# Biaxial strain in the (001) plane required for a target elastic constant C33 in CaLi2GeO4 (I-42m)

The aim is the biaxial strain in the (001) plane at which CaLi2GeO4 (I-42m) has an elastic constant C33 of 98 GPa, within 2 GPa. Runs with PBEsol in Quantum ESPRESSO are used to find it. Runs are available only at 0, +1.5, +3 and +4.5 %.

Starting at 0 % gives a value of 84 GPa. The starting setting lay at the limit of the range, and its value was below the target. All remaining candidates lay on one side of it. +3 % was tried next and gave 111 GPa.

A linear estimate points to roughly +1.6 %, so the next run is at the nearest setting, +1.5 %. It gives 98 GPa. This is within the tolerance. The search ends after three runs.